We ask at which pressure the lattice parameter c of SrMgZrHfO6 (Pmm2) reaches 4.1264 Å within 0.0030 Å, and answer this with PBEsol calculations in VASP. We compute this quantity only at 0, 2, 4 and 8 GPa.

At 0 GPa, the calculation yields 4.1855 Å. Because pressure usually shortens the lattice parameters and the present value is too high, we choose 2 GPa as the next setting. It gives 4.1669 Å. A linear estimate from the last two runs puts the target near 6.4 GPa, so we run at 8 GPa, the closest available setting, and obtain 4.1249 Å. This run satisfies the tolerance and completes the search.